## Matching a set formation energy within a group of crystals of four elements

Which of 13 crystals of four elements has a formation energy of −0.7154 eV/atom, within 0.1000 eV/atom? We calculate the formation energy for one candidate at a time. Each run uses PBEsol in SIESTA 5.4.2. The following table gives the known mean atomic mass of every candidate.

| candidate | structure | mean atomic mass (u) |
|---|---|---|
| TiTaSiGe | Pmm2 | 82.38 |
| Li3TaNb2O9 | Cm | 35.44 |
| HgSnTeSe | Pmm2 | 131.47 |
| Al3GaIn2As6 | C2 | 69.15 |
| Cs4SnPb3Br12 | Im-3m | 111.54 |
| Zr6HfTiN8 | P2/m | 55.36 |
| ScPb2AsO6 | P4/mmm | 63.03 |
| ScAl3B2N6 | Cm | 19.30 |
| Ba2FeHgO4 | P4/mmm | 74.39 |
| Sr2ZrSnO6 | P4/mmm | 48.12 |
| ZrCoSiGe | Pm | 62.72 |
| GaAuSnS4 | I-4 | 73.38 |
| TaNbCN | R3m | 74.97 |

We know something about crystals of four elements from earlier results. Their mean atomic mass and formation energy mostly rise together. So a candidate with a higher mean atomic mass likely has a higher formation energy.

The first calculation is for Ba2FeHgO4. It gives −2.0171 eV/atom.

This is too low. So we pick a crystal with a higher mean atomic mass: Cs4SnPb3Br12, with 111.54 u. It gives −1.5419 eV/atom.

The result is below the target. The next candidate should have a higher mean atomic mass. We take HgSnTeSe, whose mean atomic mass is 131.47 u. It gives −0.2527 eV/atom.

The search ends here without a match. Based on the results so far and the rule that guided the search, the wanted crystal should have a mean atomic mass between 111.54 u and 131.47 u. None of the untried candidates has a mean atomic mass in that range. The closest result was that of HgSnTeSe, with −0.2527 eV/atom. The search took three runs in total.